# Screening crystals of four elements for a target density

Among 11 crystals of four elements, the aim is to find a crystal with a density of 7.7 g/cm³, within 0.1 g/cm³. Each candidate is calculated in turn, using Stillinger-Weber in LAMMPS 22 Jul 2025.

The following table lists the known mean atomic mass of each candidate.

| candidate | mean atomic mass (u) |
|---|---|
| Zn2HgTe2Se (Imm2) | 110.9 |
| Cd3Hg2Te4Se (I-4m2) | 132.8 |
| Zn5Cd5Te8S2 (Cm) | 98.7 |
| Cd4HgTe3Se2 (R3m) | 119.1 |
| ZnCd4Hg3Te8 (C2) | 133.6 |
| CdHg4Te4Se (R3m) | 150.4 |
| ZnHg3Te2Se2 (Pm) | 135.0 |
| Zn2CdHgSe4 (P-42m) | 95.0 |
| Zn5HgTe5S (Cm) | 99.8 |
| Cd2Hg2TeS3 (P3m1) | 106.2 |
| Zn3Hg3Te4Se2 (Cm) | 122.2 |

In earlier results for crystals of four elements, crystals whose mean atomic mass is higher mostly have a density that is higher, which serves as a guide for the selection.

The first candidate is Zn5HgTe5S, whose density comes out as 6.0 g/cm³. The result falls short of the target, so the search moves to ZnHg3Te2Se2, whose mean atomic mass of 135.0 u is higher. It gives 7.7 g/cm³. The result matches the target of 7.7 g/cm³ within the tolerance, so the search stops with this crystal.